**A screen of crystals that contain rubidium for a target formation energy**

The target is a formation energy of -2.0266 eV/atom, within 0.1000 eV/atom. The candidates are 11 crystals that contain rubidium. One candidate at a time is calculated with PBE in Quantum ESPRESSO 7.5. Earlier calculations provide the volume per atom for all candidates. The table gives them.

\begin{tabular}{lr}
\hline
candidate & volume per atom (Å³) \\
\hline
Rb2MnAuCl6 (P-3m1) & 28.4 \\
RbBF4 (P4/mbm) & 12.9 \\
RbS4I (F-43m) & 38.7 \\
RbSe4I (F-43m) & 48.5 \\
RbMgCl3 (P6\_3/mmc) & 28.2 \\
RbZr2BiO6 (P4/mmm) & 14.5 \\
Cs3Rb2Cl5 (P4/mmm) & 35.1 \\
Cs4RbBr2F3 (P4/mmm) & 30.9 \\
RbKNb2O6 (Pma2) & 16.3 \\
Cs2RbLaCl6 (Fm-3m) & 41.7 \\
Cs2RbPb3I9 (P-3m1) & 52.0 \\
\hline
\end{tabular}

Among crystals that contain rubidium, a larger volume per atom mostly goes with a higher formation energy. This rule comes from earlier results. It is used to pick the next candidate. The calculation for Cs2RbPb3I9 comes first. Its formation energy is -1.1194 eV/atom. The value is too high. The search moves to a smaller volume per atom. For RbS4I, with 38.7 Å³, the result is 0.3403 eV/atom. The calculation for RbS4I did not bring the target closer. Clearly the volume per atom does not decide alone. The search continues. To lower the result, RbBF4 is chosen, whose volume per atom is smaller (12.9 Å³). Its value is -2.3850 eV/atom. The last two results, joined by a straight line, suggest a volume per atom of about 16.3 Å³. Among those left, RbKNb2O6 (16.3 Å³) is closest, and it gives -2.5164 eV/atom. The step to RbKNb2O6 went the wrong way. The rule of thumb does not always hold. The volume per atom is one factor among others. A result that is too low calls for a larger volume per atom. The candidate RbMgCl3 has 28.2 Å³. It yields -1.9725 eV/atom. This crystal is the one that was looked for.